# Which pressure gives ZnTe (zinc blende) the wanted density

The task is to find the pressure at which ZnTe (zinc blende) has a density of 5.91 g/cm³, to within 0.02 g/cm³. The calculations use PBEsol in Quantum ESPRESSO 7.5. The choice of settings is limited to 0, 1.5, 3 and 4.5 GPa.

We start at 3 GPa and obtain 6.04 g/cm³. So far the result is too high. We know that pressure raises the density. This points to 1.5 GPa as the next setting, which gives 5.90 g/cm³. The deviation from the target of 5.91 g/cm³ is within the tolerance, so no further runs are needed.